## Matching a chosen transverse speed of sound within crystals that contain phosphorus

A transverse speed of sound of 3.6 km/s, to within 0.1 km/s, is wanted from among 8 crystals that contain phosphorus. The transverse speed of sound is worked out in UPET 0.3.1 with PET-OMat-S, one crystal at a time.

The mean atomic mass of each candidate is already known and is listed below.

| candidate | mean atomic mass (u) |
|---|---|
| CoReP (Pnma) | 92.04 |
| In3SbAsP (P3m1) | 95.35 |
| HfVAsP (Imm2) | 83.83 |
| Al3Ga3As2P4 (Pmm2) | 46.99 |
| Ga7As5P2 (R3m) | 66.04 |
| InBPN (R3m) | 42.65 |
| Ga5InAs3P3 (P31m) | 65.09 |
| TaNb3P3N (Pm) | 70.82 |

Earlier results for crystals that contain phosphorus show that those with a higher mean atomic mass mostly have a lower transverse speed of sound. This guides the choice here, though the rule is drawn from crystals that contain phosphorus only.

The search starts with CoReP, whose transverse speed of sound comes out at 3.3 km/s. Since the value is too low, HfVAsP is chosen for its lower mean atomic mass of 83.83 u. Its result is 2.8 km/s. For HfVAsP, the result moved away from the target rather than towards it. Mean atomic mass is therefore not the whole story. The search continues. Since the value is too low, Ga5InAs3P3 is chosen for its lower mean atomic mass of 65.09 u. Its result is 2.9 km/s. Below the target, so the search moves to a lower mean atomic mass. InBPN, with 42.65 u, gives 3.6 km/s. This is the crystal in question, and the search ends.